The task is to find, among 12 crystals that contain lead, one whose minimum direct gap is 4.04 eV to within 0.10 eV. Each candidate is calculated in turn with HSE06 in VASP 6.6.1. These calculations start from structures that had already been relaxed with PBE.

The table below lists the candidates with their mean atomic mass, which is already known.

<table>
<tr><th>candidate</th><th>mean atomic mass (u)</th></tr>
<tr><td>Ba2TiPbO6 (Amm2)</td><td>63</td></tr>
<tr><td>BaTi2PbO6 (Amm2)</td><td>54</td></tr>
<tr><td>PbTiO3 (R3m)</td><td>61</td></tr>
<tr><td>CdPbTe2 (R-3m)</td><td>144</td></tr>
<tr><td>Tl2SnPbICl5 (Pmmm)</td><td>104</td></tr>
<tr><td>MgPbO2 (P4/nmm)</td><td>66</td></tr>
<tr><td>ZrTiPb2O6 (R3m)</td><td>65</td></tr>
<tr><td>ZnPb2S3 (P3m1)</td><td>96</td></tr>
<tr><td>PbZrO3 (Amm2)</td><td>69</td></tr>
<tr><td>Cs2Pb2I3Cl3 (P-4m2)</td><td>117</td></tr>
<tr><td>Ba2SnPbO6 (Fm-3m)</td><td>70</td></tr>
<tr><td>SnPb2Te2Se (P-3m1)</td><td>145</td></tr>
</table>

Since earlier results for crystals that contain lead show the minimum direct gap mostly falling as the mean atomic mass rises, we choose candidates with this in mind. We start with Tl2SnPbICl5. The calculation gives 1.75 eV. The value falls short, which points to a crystal with a lower mean atomic mass. For PbTiO3 (mean atomic mass 61 u) the calculation yields 3.70 eV. A straight line through the last two results puts the target at a mean atomic mass of about 54 u. Of the remaining crystals, BaTi2PbO6 comes nearest (54 u), and it gives 4.11 eV. Since this crystal meets the target, the search is finished after three runs.